This section seeks the pressure that brings the mean nearest-neighbour distance of TaAl2 (P6_222) to 2.6938 Å within 0.0030 Å, using a series of MACE-MPA-0 calculations in MACE 0.3.16. The set of settings at which calculations were possible is limited to 0, 4, 8, 12 and 16 GPa.

The starting point is 0 GPa, for which the calculation returns 2.7327 Å. The value obtained so far is too high. Since pressure usually brings the atoms closer together, the next run uses 8 GPa, which gives 2.6948 Å. With this result inside the tolerance, the search is complete after two runs.